Among 12 sheets that contain sulfur, we seek one whose electron affinity is 4.8 eV, to within 0.1 eV. Runs in the unnamed code with r2SCAN+D3(BJ) give the electron affinity candidate by candidate. Each candidate already has a calculated band gap. The values are these:

<table>
<tr><th>candidate</th><th>form</th><th>band gap (eV)</th></tr>
<tr><td>Pt2Sn3S10</td><td>2 layers</td><td>1.73</td></tr>
<tr><td>ZrHfS4</td><td>2 layers</td><td>1.48</td></tr>
<tr><td>ZrHf2Se4S2</td><td>single layer</td><td>1.08</td></tr>
<tr><td>Au2SO4</td><td>2 layers</td><td>1.71</td></tr>
<tr><td>Ga4SeS5</td><td>single layer</td><td>2.47</td></tr>
<tr><td>TiSn3SeS7</td><td>single layer</td><td>0.82</td></tr>
<tr><td>TiS3</td><td>single layer</td><td>0.53</td></tr>
<tr><td>WS2</td><td>single layer</td><td>1.97</td></tr>
<tr><td>Cu2SO4</td><td>single layer</td><td>2.41</td></tr>
<tr><td>GeSnS4</td><td>2 layers</td><td>1.59</td></tr>
<tr><td>ZrS3</td><td>2 layers</td><td>1.48</td></tr>
<tr><td>SnS2</td><td>2 layers</td><td>1.85</td></tr>
</table>

Earlier results for sheets that contain sulfur show a trend: as the band gap grows, the electron affinity mostly falls. This trend steers the choice of the next candidate.

The search begins with Cu2SO4, whose electron affinity is 3.0 eV. Since the value is too low, we choose ZrHf2Se4S2, whose band gap is smaller at 1.08 eV. Its result is 5.0 eV. That is too high, so the next candidate has a larger band gap: ZrHfS4, at 1.48 eV. It gives 5.2 eV. For ZrHfS4, the value moves the wrong way. The band gap alone does not settle the outcome. Since the value is too high, we choose Pt2Sn3S10, whose band gap is larger at 1.73 eV. Its result is 4.8 eV. This crystal is the one the search looks for, and the search ends after four runs.